We sought the thickness of a film with (001) faces at which the band gap of MgH2 (rutile) reached 3.613 eV to within 0.010 eV, using rev-vdW-DF2 calculations in VASP. The geometries used here came from an earlier relaxation with PBE. Runs were possible only at 6, 9, 12 and 15 Å.

Starting at 9 Å, we obtained 3.450 eV.

As the value was too low and the direction unclear, we made a second run at 6 Å. The result was 3.612 eV.

The value was within the tolerance, which ended the search.